**Locating a target value of density among crystals that contain tantalum**

The aim of this search is to identify, among 12 crystals that contain tantalum, one whose density equals 5.657 g/cm³ to within 0.200 g/cm³. Each candidate was calculated individually with the unnamed code at the PBEsol level.

Known values of mean atomic mass for the candidates are collected in the table below.

```
candidate,structure,mean atomic mass (u)
Hf3TaC4,P4/mmm,95.56
Ba2TaBiO6,P4/mmm,76.06
TaSi2,Fddd,79.04
Ta2NiO6,P-1,57.40
ZrTaV4,I-4m2,79.32
Ta2CrC3,C2/m,74.99
TaWMoN3,P-6m2,83.79
Ta2Co,I4/mcm,140.28
TiTa3C4,Cmmm,79.85
TaAs,WC type,127.94
TaNbAl6,P4/nmm,54.47
TaNbMoC2,R3m,78.77
```

For crystals that contain tantalum, earlier calculations indicate that the density is mostly higher where the mean atomic mass is higher. This relation informed the order in which candidates were examined.

1. We began with Ta2Co, obtaining a density of 15.469 g/cm³.
2. Being above the target, this result points to a lower mean atomic mass. TaNbAl6, with 54.47 u, was therefore calculated next and gives 5.791 g/cm³.

Its value matches the target of 5.657 g/cm³ within the tolerance, so this is the crystal being looked for.